We search for the biaxial strain in the (0001) plane that brings the mean nearest-neighbour distance of AlGa2Sb2As (P3m1) to 2.549 Å within 0.001 Å, using LDA in CP2K. The setup permits calculations at 0, +0.5, +1 and +1.5 % and at no other settings.

The search begins at 0 %, which gives 2.532 Å.

The current result is too low, and stretching a crystal usually moves its atoms apart. The search therefore tries +0.5 % next and obtains 2.538 Å.

A linear estimate from the last two results points to roughly +1.42 %, so the next run goes to +1.5 %, the closest available setting, and returns 2.549 Å.

That meets the target of 2.549 Å within the tolerance, and the search stops.